For ScAlN2 (P4/mmm), the strain normal to the plane depends on the biaxial strain in the (110) plane. We look for the setting that gives -0.735 %, within 0.090 %, using PBEsol in Quantum ESPRESSO 7.5. The choice is restricted. Runs are possible at -1.6, -0.8, +0.8 and +1.6 %, and not at values in between.

Our first run is at +0.8 %. It yields -0.478 %.

Here the result is too high. Since a crystal that is stretched in a plane usually gets thinner across it, we can tell where to look rather than guess. The next run uses +1.6 %, and it yields -0.937 %. The search ends without a match. The results for +0.8 % and +1.6 % bracket -0.735 %, yet neither falls within the tolerance. We keep +1.6 % as the closest, at -0.937 %. A linear estimate places the target near +1.25 %.